Finding the biaxial strain in the (001) plane that gives CdCu2SnO4 (C2/m) the wanted volume per atom

We seek the biaxial strain in the (001) plane at which CdCu2SnO4 (C2/m) attains a volume per atom of 13.841 Å³ to within 0.020 Å³, determining it through PBEsol calculations in VASP 6.6.1. Because runs can be performed only at -1.5, -0.75, 0, +0.75 and +1.5 %, the discussion that follows is confined to these settings.

The opening run is made at 0 % and returns 13.927 Å³. The result so far was too high, and since stretching a crystal usually gives it more volume, the next run used -0.75 %, which gave 13.834 Å³. Since this meets the target of 13.841 Å³ within the tolerance, the search ended here, having required two runs in all.